The question was which of 10 crystals that contain barium has a shear modulus of 81 GPa, to within 2 GPa. I calculated the shear modulus for one candidate at a time with SevenNet-0+D3(BJ) in SevenNet.

Here are the volumes per atom of the candidates, as known from previous calculations:

| candidate | volume per atom (Å³) |
|---|---|
| Ba2HfPbO6 (P4/mmm) | 15.30 |
| BaTl2O2 (R-3m) | 23.09 |
| Ba2NbAlO6 (Fm-3m) | 12.91 |
| Ba2Hf2S5O (I4/mmm) | 22.68 |
| BaTaNO2 (P4mm) | 14.11 |
| Ba3HfSn2O9 (P4/mmm) | 14.48 |
| BaLiF3 (cubic perovskite) | 12.99 |
| Ba2Hf2S3O3 (Fmmm) | 19.33 |
| Ba3ZrSn2O9 (P-3m1) | 14.65 |
| Ba2TaAlO6 (Fm-3m) | 12.83 |

I chose candidates with one trend in mind: in earlier results for crystals that contain barium, those with a larger volume per atom tend to have a lower shear modulus.

First up was Ba3HfSn2O9, at 90 GPa. Being above the target, this pointed towards a larger volume per atom, so I took Ba2HfPbO6 next, with a volume per atom of 15.30 Å³, and got 81 GPa. This crystal fits the target, so no further candidates needed checking.